# Finding the share of Si replaced by Ga that gives Si (C2/m) a target distance to the site's neighbours

For Si (C2/m) we ask which share of Si replaced by Ga gives a distance to the site's neighbours of 2.4709 Å within 0.0100 Å. The answer comes from a series of r2SCAN calculations carried out in GPAW. Our choice is restricted to 0, 3.12, 6.25 and 12.5 %, because these are the only settings at which a run can be done.

We begin with 12.5 %, which gives 2.5099 Å.

With the first run at one end of the range giving too high a value, the search can only continue toward the other end. The next step is 6.25 %, which yields 2.4486 Å. The settings 6.25 % and 12.5 % are neighbours, and 2.4709 Å lies between their results. Since neither is close enough, we report 6.25 % as the nearest, with 2.4486 Å. A straight line between the two results would give 2.4709 Å at about 8.5 %.